**Tuning the density of Si3GeSn2 (I-4m2) by pressure**

I want to find the pressure at which Si3GeSn2 (I-4m2) has a density of 4.304 g/cm³, within 0.010 g/cm³. For this, I run SevenNet-l3i5 calculations in SevenNet 0.13.0. The protocol allows runs at 0, 1, 2 and 3 GPa and at no other settings.

I start at 2 GPa. The result is 4.382 g/cm³. The last run left the value too high. Given that pressure raises the density, the next setting should be 0 GPa. With it I get 4.222 g/cm³. I estimate the target at about 1.0 GPa with a straight line through the previous two runs. Running at 1 GPa, the nearest setting, I obtain 4.306 g/cm³. This is within the tolerance, so I stop here.